# Using the biaxial strain in its plane to reach a given minimum direct gap for SnO (single layer)

At what biaxial strain in its plane does the minimum direct gap of SnO (single layer) reach 3.0 eV, to within 0.1 eV? We answer this with calculations using LDA in CP2K 2026.2. The set of available settings is limited to 0, +1, +2 and +4 %.

Starting at 0 %, we obtain 3.3 eV. At the extreme setting the value is too high. With no setting further out to try, the search has to continue on the opposite side, and +1 % is the next candidate. Its result is 3.0 eV. This is within the tolerance, so the search stops here.